Here the search runs over 12 films that contain indium, seeking an ionisation energy of 5.04 eV within 0.08 eV. We compute one candidate at a time, with RPBE in VASP 6.6.1. Note for reference: the atomic positions and cells were relaxed with PBEsol before these calculations were run. Earlier calculations give the following values of band gap for the candidates.

```
candidate         crystal structure    film  band gap (eV)
AlIn2P2N(11-20)                P3m1   7.7 Å          1.009
InAlN2(010)                  Pmc2_1  17.3 Å          1.069
Sc3In2N5(010)                  Immm   4.6 Å          1.125
InAs(110)               zinc blende   6.4 Å          0.443
InN(11-20)                 wurtzite   3.5 Å          1.107
GaInO3(100)                    C2/m  12.7 Å          1.973
Lu3InN4(010)                   C2/m   8.3 Å          0.366
Al2InAsP2(11-20)               P3m1   4.0 Å          2.030
GaInTe2(11-20)                 R-3m   4.2 Å          0.514
GaInSb2(11-20)                 P3m1   6.7 Å          0.536
In2TeS(100)                  Pmn2_1   8.4 Å          0.872
In2S3(0001)                    R-3c   5.9 Å          1.520
```

We choose with a rule drawn from earlier results for films that contain indium: a larger band gap mostly means a higher ionisation energy. We start with AlIn2P2N(11-20), whose ionisation energy comes out as 5.24 eV. That is too high, so next we take a crystal with a smaller band gap: In2TeS(100), whose band gap is 0.872 eV. It gives 5.28 eV. The result for In2TeS(100) runs against the guide and away from the target, which shows that the band gap alone does not settle the matter. The search continues. To bring the value down, we pick GaInTe2(11-20), whose band gap of 0.514 eV is smaller. This yields 5.05 eV. The search is therefore over: this crystal meets the requirement.